This search goes through 15 crystals of space group Cmcm looking for a Young's modulus of 360 GPa, within 10 GPa. We run PET-MAD-S 1.6 in UPET on one candidate at a time.

Here is the volume per atom of every candidate, as found in earlier calculations.

| candidate | volume per atom (Å³) |
|---|---|
| Nb2MoN3 | 10.50 |
| CsLi2Cl3 | 26.96 |
| Zr2HfCN2 | 12.30 |
| NaGaF4 | 12.88 |
| TlCl | 30.78 |
| CsKCl2 | 35.87 |
| Ca2AuC | 20.87 |
| WSiGe | 14.20 |
| Na2AgAs | 22.71 |
| RbY2CuS4 | 23.48 |
| CsPbI3 | 46.58 |
| YAg | 24.72 |
| BaAsF | 23.91 |
| CsY2CuS4 | 24.35 |
| Na2AgSb | 26.14 |

We lean on earlier results for crystals of space group Cmcm, in which a larger volume per atom mostly goes together with a lower Young's modulus.

Starting with Ca2AuC, we get a Young's modulus of 57 GPa.

The value is too low, so we went for Nb2MoN3, which has a smaller volume per atom of 10.50 Å³. It gives 401 GPa.

Going by a linear estimate from the last two results, the target lies at a volume per atom of about 11.74 Å³. The best match left is Zr2HfCN2 at 12.30 Å³, giving 363 GPa.

This is the one we were looking for, found after three runs.